### Reaching a target in-plane stress in Al4GaAs5 (R3m) by varying the biaxial strain in the (11-20) plane

We want the biaxial strain in the (11-20) plane at which Al4GaAs5 (R3m) has an in-plane stress of 0.71 GPa. A deviation of up to 0.10 GPa is acceptable. The calculations use PET-OMat-S in UPET 0.3.1. Only the settings -1, -0.5, +0.5 and +1 % are open to us.

At -0.5 %, the first run yields -0.69 GPa.

At this point the value is too low. A known fact helps here: more stretching needs more tensile stress. It points the search toward +0.5 %. The value for +0.5 % is 0.71 GPa.

This meets the target within the tolerance. The search took two runs.